The task is to find, among 11 crystals of space group P6_3/mmc that contain oxygen, a crystal with a band gap of 3.98 eV, within 0.07 eV. Each candidate is calculated in turn with r2SCANh in VASP. We took structures that had already been relaxed with PBE. We already have the mean atomic mass for all candidates, as listed below.

| candidate | mean atomic mass (u) |
|---|---|
| SrMnO3 | 38 |
| GaAgO2 | 52 |
| ScInO3 | 42 |
| InCuO2 | 53 |
| BaMnO3 | 48 |
| GaCuO2 | 41 |
| AlCuO2 | 31 |
| CuScO2 | 35 |
| LiGaO2 | 27 |
| BaSrMn2O6 | 43 |
| GaInO3 | 47 |

We let earlier results for crystals of space group P6_3/mmc that contain oxygen guide the choice. In those, the ones with a higher mean atomic mass mostly have a smaller band gap.

The first candidate is GaCuO2, with a band gap of 1.91 eV.

With the result below the target, the next choice is LiGaO2, which has a lower mean atomic mass of 27 u. Its result is 3.97 eV.

The search stops at LiGaO2, which gives 3.97 eV and so meets the target. It took two runs.